Which biaxial strain in the (001) plane gives ZrHf2TiO8 (P-42m) a strain normal to the plane of 1.191 %, to within 0.100 %? Runs with PBEsol in the unnamed code settle the question. For this task, you pick your runs from -1.5, -0.75, +0.75 and +1.5 % and from nothing else.

You start at +1.5 % and obtain -1.015 %. The current value is too low. From physics we know that a crystal that is stretched in a plane usually gets thinner across it, so -0.75 % is the sensible next choice. It yields 0.570 %. From a linear estimate, the target lies at about -1.63 %. You run the nearest setting, -1.5 %, which gives 1.179 %. With this result the search is complete.

Here are all the runs so far, listed in the order in which they were done.

| strain (%) | normal strain (%) |
|---|---|
| 1.5 | -1.015 |
| -0.75 | 0.570 |
| -1.5 | 1.179 |